Which of the crystals that contain nickel has the formation energy we are after?

Out of 11 crystals that contain nickel, which one comes to a formation energy of −0.5406 eV/atom, within 0.0300 eV/atom? We check the candidates one after another with PBEsol in VASP. The mean nearest-neighbour distance of every candidate is known from previous calculations. Here they are:

| candidate | mean nearest-neighbour distance (Å) |
|---|---|
| ZrCoNi5Si6 (Cmm2) | 2.36 |
| ZrHfNiSi2 (I-4m2) | 2.51 |
| Mn2GaTlNi4 (R-3m) | 2.44 |
| FeCoNiPd (P2/m) | 2.53 |
| FeNi (CsCl type) | 2.43 |
| HfNiBi2O6 (R3) | 2.10 |
| NiCu (C2/m) | 2.45 |
| ZrNiPt2Si4 (Pm) | 2.42 |
| Ni2AgIr3 (P3m1) | 2.56 |
| YNi3Rh2 (P6/mmm) | 2.54 |
| NiCuAu2Sn2 (Immm) | 2.66 |

Past results for crystals that contain nickel point the way, since a larger mean nearest-neighbour distance in these crystals has mostly come with a higher formation energy.

YNi3Rh2 goes first, and its formation energy comes out at −0.2730 eV/atom. That is too high, so the next pick has a smaller mean nearest-neighbour distance: NiCu, at 2.45 Å. It gives 0.0265 eV/atom. The result for NiCu moved away from the target, against the rule of thumb, so the mean nearest-neighbour distance is not all that counts. The search goes on. Since the result exceeds the target, ZrCoNi5Si6 is chosen next for its smaller mean nearest-neighbour distance of 2.36 Å. Its value is −0.6688 eV/atom. Drawing a straight line through the last two points suggests a mean nearest-neighbour distance of roughly 2.38 Å. The nearest remaining candidate is ZrNiPt2Si4 (2.42 Å), which gives −0.5498 eV/atom. This crystal fits the target of −0.5406 eV/atom, and the search ends here.